## Picking a crystal by effective electron mass from among crystals that contain indium

Which of these 12 crystals that contain indium has an effective electron mass of 0.313 mₑ? We accept anything within 0.020 mₑ and check candidates one by one with r2SCAN calculations in VASP. These calculations use structures that were relaxed with a different method, PBE+D3(BJ). Earlier calculations give us the band gap of every candidate, as listed here:

| candidate | band gap (eV) |
|---|---|
| LiInPI (R3m) | 0.9 |
| GaInSe2 (R3m) | 0.7 |
| In4Te2SeS (P3m1) | 0.6 |
| InAgCl4 (C2/m) | 2.2 |
| ScInO3 (P3m1) | 1.6 |
| AlGa2InS4 (P3m1) | 1.3 |
| GaInTeSe (R3m) | 0.8 |
| GaIn2Se3 (C2/m) | 1.1 |
| In2TeSe (Cm) | 0.6 |
| InAgI4 (P2/m) | 0.8 |
| InSbSe3 (R3m) | 0.5 |
| AlGa2InTe4 (P3m1) | 0.5 |

We can use a trend from earlier results: among crystals that contain indium, the band gap and the effective electron mass mostly rise together. So when the effective electron mass should be larger, we pick a candidate whose band gap is larger.

We start with InAgCl4, and its effective electron mass comes out as 0.496 mₑ. Too high. ScInO3, whose band gap is 1.6 eV, is smaller in band gap and gives 0.316 mₑ. This result is close enough to 0.313 mₑ, which makes it the crystal we were after.